Locating the biaxial strain in the (0001) plane at which AlInAsP (P3m1) reaches a target volume per atom

The question is which biaxial strain in the (0001) plane brings the volume per atom of AlInAsP (P3m1) to 23.76 Å³, within 0.04 Å³. Calculations with PET-OMAD-S in UPET answer it. Runs are available only at -2.4, -1.6, -0.8 and 0 %.

Run 1 at -2.4 % yields 23.26 Å³.
The last result was too low. Given that stretching a crystal usually gives it more volume, -0.8 % is chosen next. It yields 23.79 Å³.
This is within tolerance. The search ends.